The maximum gap near the Fermi level of AlAs (wurtzite) is to be brought to 1.692 eV, within 0.008 eV, by choosing the share of Al replaced by Zn. Calculations use PBE in GPAW. All crystal structures had previously been relaxed using LDA. Only the settings 0, 5.56, 12.5 and 25 % are available for calculation.

The first run, at 0 %, gives 1.712 eV.

At the starting setting, which lies at one end of the range, the value came out too high. All remaining candidates lie on one side of this setting. Of these, 12.5 % was run next. Its result is 1.547 eV.

The results at 0 % and 12.5 % bracket the target. A run at 5.56 %, between them, gives 1.692 eV.

The deviation from 1.692 eV is within the tolerance. In total, the search took three runs.